Selection of crystals that contain silicon by minimum direct gap

This memo describes a search among 13 crystals that contain silicon for one with a minimum direct gap of 1.4 eV, within 0.1 eV. Candidates are calculated one by one with WC in GPAW 26.7.0. The crystal structures used here had previously been relaxed with PBEsol.

For all candidates, the mean atomic mass is available in advance, as given in the following table.

<table>
<tr><th>candidate</th><th>mean atomic mass (u)</th></tr>
<tr><td>HfSi3Ge2N8 (C2)</td><td>37.15</td></tr>
<tr><td>Li4Ti2SiGeO10 (P-4m2)</td><td>21.34</td></tr>
<tr><td>Ge2SiN4 (P2_1/m)</td><td>32.77</td></tr>
<tr><td>Si7GeC8 (P3m1)</td><td>22.83</td></tr>
<tr><td>Si3GeC4 (P3m1)</td><td>25.62</td></tr>
<tr><td>Si7SnC8 (Pm)</td><td>25.71</td></tr>
<tr><td>SiSn3O8 (P2/m)</td><td>42.68</td></tr>
<tr><td>Si3Ge5 (P3m1)</td><td>55.93</td></tr>
<tr><td>TiSiC2 (R3m)</td><td>24.99</td></tr>
<tr><td>Zn2SiGeN4 (Pc)</td><td>35.94</td></tr>
<tr><td>Si3SnSe8 (P-4)</td><td>69.56</td></tr>
<tr><td>Si7SnC8 (P3m1)</td><td>25.71</td></tr>
<tr><td>CdCu2SiTe4 (I-42m)</td><td>97.25</td></tr>
</table>

Earlier results for crystals that contain silicon show that those with a higher mean atomic mass mostly have a smaller minimum direct gap. This guides the choice of the next candidate.

For HfSi3Ge2N8, the first candidate, the calculated minimum direct gap is 1.9 eV. The result lies above the target, so SiSn3O8 is taken next because of its higher mean atomic mass of 42.68 u. It gives 1.4 eV. The search concludes with SiSn3O8, whose value of 1.4 eV is within tolerance of the target of 1.4 eV.